Zr2HfNbN4 (Cmmm): choosing the biaxial strain in the (001) plane to reach a target density

This section describes a search: at which biaxial strain in the (001) plane does the density of Zr2HfNbN4 (Cmmm) come to 9.147 g/cm³, within 0.010 g/cm³? The calculations were done with PET-OMAD-S, using UPET 0.3.1. For this question the available settings are 0, +0.75, +1.5 and +2.25 %. Intermediate values cannot be run.

We start at +0.75 % and obtain 9.230 g/cm³. The result so far is too high, and stretching a crystal usually lowers its density. On that basis the search continues with +2.25 %, which returns 9.060 g/cm³. A straight line through the last two runs reaches the target at about +1.48 %. The nearest available setting is +1.5 %, which gives 9.145 g/cm³. This is within the tolerance, so the search ends here.